**Finding a desired minimum direct gap among crystals that contain selenium**

We look among 11 crystals that contain selenium for one with a minimum direct gap of 3.720 eV, within 0.100 eV. The minimum direct gap is calculated for one candidate at a time, with PBE0 in VASP. The structures come from an earlier relaxation with PBEsol. We already know the mean atomic mass of all candidates. The table shows it.

```
candidate           mean atomic mass (u)
RbK3Na4Se4 (P-43m)                  50.9
Y2SeO2 (P-3m1)                      57.8
Cu2ZnSnSe4 (I-42m)                  78.4
MgZn2TeSe2 (P3m1)                   73.4
ScAl2InSe6 (R3)                     68.8
Cd4TeSeS2 (P3m1)                    90.0
Cd2Sn4Se3S3 (P2/m)                  86.1
In2CdSe4 (I-4)                      94.0
Mg2Cd2SeS3 (P3m1)                   56.1
Zn2CdTeSe2 (P3m1)                   88.1
GePb4Te4Se (R3m)                   149.1
```

For crystals that contain selenium, mean atomic mass and minimum direct gap mostly move in opposite directions in earlier results. A higher mean atomic mass therefore suggests a smaller minimum direct gap.

First, Zn2CdTeSe2: the minimum direct gap is 2.238 eV. Below the target, the search moves to a lower mean atomic mass and takes RbK3Na4Se4 (50.9 u). This gives 3.674 eV. This crystal matches the target of 3.720 eV. No further candidates are needed.